Question: for which biaxial strain in its plane is the density of states near the Fermi level of NbW2S6 (single layer) equal to 0.287 states/eV per atom, within 0.008 states/eV per atom? I settle it with calculations at the PBEsol level in Quantum ESPRESSO 7.5. For the calculations, I am limited to -2, -1, 0, +1 and +2 %.

At 0 % I obtain 0.351 states/eV per atom. This is too high, and one run does not tell me which way to go, so I try +2 %. It gives 0.292 states/eV per atom. This is within the tolerance, so the search ends here after two runs.